Finding the share of C replaced by N that gives Hf2NbVC4 (Pmmm) the wanted lattice parameter a

At what share of C replaced by N does Hf2NbVC4 (Pmmm) reach a lattice parameter a of 3.133 Å, within 0.001 Å? To find out, I run calculations with PBEsol in Quantum ESPRESSO. For reference, the settings that can be run are 0, 6.25, 12.5 and 25 %. Values in between cannot be computed directly.

First run: at 12.5 %, the value is 3.143 Å. This is above the target. To see how the value responds, I run at 6.25 % as well and get 3.150 Å. A straight line through the last two runs reaches the target at about 21.4 %. The nearest available setting is 25 %, which gives 3.133 Å. This lies within the tolerance of the target, so the search ends here.